At which biaxial strain in the (100) plane does the volume per atom of BaSrZr2O6 (Amm2) reach 15.14 Å³, within 0.03 Å³? Calculations with MACE-MPA-0 in MACE answer this. Values are available at 0, +0.8, +1.6 and +2.4 %. Other settings have no entries.

The search begins at +1.6 %, with a result of 15.48 Å³. Because stretching a crystal usually gives it more volume, a value that is too high calls for a move to +0.8 %. The run with +0.8 % gives 15.30 Å³. The last two runs give a linear estimate of about +0.09 %. The next run is at 0 %, the nearest available setting. It gives 15.13 Å³. The result is within the tolerance, so no further run is needed.

The runs are listed here in the order they were made.

```
strain (%)  volume per atom (Å³)
1.6                        15.48
0.8                        15.30
0                          15.13
```